### Required share of Ga replaced by Gd for a target mean nearest-neighbour distance in Ga2O3 (C2/m)

For Ga2O3 (C2/m), which share of Ga replaced by Gd gives a mean nearest-neighbour distance of 2.09 Å within 0.02 Å? Calculations with SevenNet-0 in SevenNet 0.13.0 answer this. The run grid is fixed at 0, 25, 50, 75 and 100 %. Points between these settings cannot be run.

We begin at 25 % and get 1.92 Å. Below target. We try 75 % to learn which way to move. It gives 2.09 Å. The target was 2.09 Å. This result is within the tolerance, so the search stops.